The question was which of 11 point defects in crystals that contain tin has a maximum gap near the Fermi level of 2.343 eV, within 0.090 eV. I calculated the maximum gap near the Fermi level one candidate at a time with LDA in SIESTA.

From calculations done before, the distance to the site's neighbours of each candidate is as follows:

```
candidate,crystal structure,defect,mean distance to neighbours (Å)
SnO2,P4_2/mnm,"Zr-doped, cell of 24 atoms",2.0786
CdSnP2,I-42d,"Ge-doped, cell of 40 atoms",2.3548
TiSn3Se2S6,Cm,"P-doped, cell of 24 atoms",2.5390
CdCu2SnTe4,I-42m,"Mg-doped, cell of 32 atoms",2.7667
GeSn3O8,Immm,"Ta-doped, cell of 24 atoms",1.9834
ZrSn2S6,–,"5.56% P, sheet",2.6518
BaSnO3,cubic perovskite,16.7% S,2.4618
Ba2ZrSnO6,P4/mmm,8.33% N,2.0810
Sr2HfSnO6,I4/m,"Pb-doped, cell of 40 atoms",2.1309
Sn3SeS5,–,"5% I, sheet",3.0568
HfSnO4,Pmn2_1,"In-doped, cell of 24 atoms",2.1371
```

Among point defects in crystals that contain tin, a larger distance to the site's neighbours has mostly gone with a smaller maximum gap near the Fermi level in earlier results. That steered which candidate I picked next. Starting with Pb-doped Sr2HfSnO6, I got a maximum gap near the Fermi level of 2.789 eV. The value was above the target. Going to a larger distance to the site's neighbours meant Ge-doped CdSnP2, at 2.3548 Å, which gave 0.473 eV. Going by a straight line through the last two results, a distance to the site's neighbours of about 2.1740 Å should hit the target. That made In-doped HfSnO4, with 2.1371 Å, the next choice, and it gave 2.399 eV. That puts it within the tolerance, so I stopped the search with this crystal.